At which biaxial strain in the (11-20) plane does InSb (wurtzite) reach a volume per atom of 37.935 Å³, within 0.090 Å³? We answer this with PBE calculations in GPAW. Only the settings 0, +1.2, +2.4 and +3.6 % are available for runs.

A first run at 0 % returns 36.088 Å³. Next comes +1.2 %, chosen because stretching a crystal usually gives it more volume and the value so far is too low. This run gives 36.658 Å³. Linearly, the last two runs point to about +3.9 %. Running at +3.6 %, the nearest available, yields 37.929 Å³. After three runs, +3.6 % gives 37.929 Å³, which meets the target of 37.935 Å³.